Calculations with r2SCAN, run in VASP 6.6.1, are made one candidate at a time to find which of 15 crystals of space group R3m reaches an effective hole mass of 0.668 mₑ, within 0.040 mₑ.

The table lists the minimum direct gap of each candidate, taken from earlier calculations.

```
candidate    minimum direct gap (eV)
Al4AsP2N                        0.33
BaPH                            1.49
SrSbH                           1.78
Al2GaInP4                       1.68
Al2GaIn2As5                     0.61
Rb4ZnAsP                        1.16
Cd3HgTe4                        0.51
Mg4CdS5                         2.84
Zn2Hg2SeS3                      0.57
NaPCO                           3.41
Al3Ga2As3P2                     1.71
Be4CdSe2S3                      2.54
ZnInAsTe                        0.61
CdPbTeS                         1.25
LiAlTe2                         0.76
```

Within crystals of space group R3m, those with a larger minimum direct gap have mostly shown a larger effective hole mass in earlier results, and this guides the search.

1. The first candidate is Al2GaInP4, and its effective hole mass comes out as 0.325 mₑ.
2. Too low. A larger minimum direct gap should help, so Be4CdSe2S3 (2.54 eV) comes next and yields 0.690 mₑ.

At 0.690 mₑ, Be4CdSe2S3 is close enough to 0.668 mₑ, so the search ends here after two runs.